# The formation energy of crystals that contain indium: a search for a wanted value

We now ask which of 8 crystals that contain indium has a formation energy of -0.3326 eV/atom, within 0.0400 eV/atom. The formation energy is calculated with PBE in the unnamed code, one candidate at a time.

The following table gives the mean nearest-neighbour distance for each candidate, as obtained in earlier calculations.

```
candidate,structure,mean nearest-neighbour distance (Å)
In2CuAu6Pd,P3m1,2.715
Na8MgIn3Pb4,P-6m2,3.212
In3Ag2Au3Pd4,Imm2,2.869
InAgSnO4,Pmc2_1,2.119
GaInAs2,P-4m2,2.552
YGaIn2N4,Pmm2,2.281
ZnIn2SiO6,P-6m2,1.918
AlIn7As2P6,C2,2.536
```

Earlier results for crystals that contain indium show that those with a larger mean nearest-neighbour distance mostly have a higher formation energy. We use this to guide the choice of candidates.

We begin with ZnIn2SiO6, which gives -1.6258 eV/atom. This is too low, so we turn to a crystal with a larger mean nearest-neighbour distance: In3Ag2Au3Pd4, whose mean nearest-neighbour distance is 2.869 Å. It gives -0.3049 eV/atom. Since this falls within the tolerance, this crystal is the answer, found after two runs.